The question addressed is which pressure gives Ge2Sb2Te3S2 (Cm) a lattice parameter b of 5.825 Å to within 0.020 Å. The answer comes from a series of PBE calculations in VASP. The available settings are 0, 2, 4 and 6 GPa, and runs at any other setting are not possible.

Starting at 0 GPa, the workflow obtains 5.956 Å. The latest result is too high. The next setting is taken from the side indicated by the fact that pressure usually shortens the lattice parameters, so the search proceeds to 4 GPa, where the value is 5.792 Å. The target lies between the results at 0 GPa and 4 GPa, so the next run is at 2 GPa, between the two. It gives 5.871 Å. The settings 2 GPa and 4 GPa are neighbours among those available, and the target of 5.825 Å lies between their results, yet neither result falls within the tolerance. The closest is 4 GPa, with 5.792 Å. A straight line between the two results reaches the target at about 3.2 GPa.